Setting the volume per atom of AlGa5N6 (Cm) by biaxial strain in the (001) plane

For AlGa5N6 (Cm), the biaxial strain in the (001) plane is varied until the volume per atom equals 11.356 Å³ within 0.050 Å³. Each run is a PBE calculation in VASP 6.6.1. Runs are available only at the following settings: -3, -1.5, 0, +1.5 and +3 %.

The search starts at 0 %, which gives 11.572 Å³.

Stretching a crystal usually gives it more volume. With the value too high, this points to -1.5 % as the next setting. Result: 11.345 Å³.

The target of 11.356 Å³ is met within tolerance, and the search stops here.

Interpolating between the runs places the exact value of 11.356 Å³ near -1.43 %.